Which of 10 crystals that contain gallium has a volume per atom of 24.479 Å³, within 0.600 Å³? We calculate the volume per atom with PET-OMat-S+D3(BJ) in UPET 0.3.1, one candidate at a time.

The table below lists the mean atomic mass of each candidate, which is already known.

\begin{tabular}{lrr}
\hline
candidate & structure & mean atomic mass (u) \\
\hline
Ga2InAs3 & P6\_3mc & 79.8 \\
AlGa2P3 & Cc & 43.2 \\
Ga4Te3Se & P3m1 & 92.6 \\
Ga4In2Sb3As3 & P3m1 & 91.5 \\
YAlGa2N4 & I-4 & 38.9 \\
AlGa6InSb6As2 & Imm2 & 90.0 \\
AlGaO3 & R-3 & 28.9 \\
GaIn3Sb4 & P-43m & 112.7 \\
Ga3InSe4 & P3m1 & 80.0 \\
Al5GaP6 & P3m1 & 32.5 \\
\hline
\end{tabular}

We can narrow the search with a trend seen in earlier results for crystals that contain gallium: those with a higher mean atomic mass mostly also have a larger volume per atom. For Ga4Te3Se, the first candidate, the calculated volume per atom is 28.579 Å³. Since the result is above the target, we look for a lower mean atomic mass. Ga2InAs3, at 79.8 u, gives 24.837 Å³. This crystal is the one we were looking for, so the search ends after two runs.